At which biaxial strain in the (001) plane does the mean nearest-neighbour distance of GeSn (Pmna) reach 2.5559 Å, within 0.0004 Å? We answer this with GFN1-xTB calculations in tblite 0.8.0. The settings you can choose from are -0.5, 0, +0.5 and +1 %, and nothing in between can be run.

The calculation at 0 % comes out at 2.5536 Å. We move to +1 %, since the value so far is too low and stretching a crystal usually moves its atoms apart. This run gives 2.5591 Å. Fitting a straight line through the last two runs gives about +0.42 % for the target. The next run is therefore at +0.5 %, the nearest available setting, and gives 2.5561 Å. This lies within the tolerance of the target, so no further runs are needed.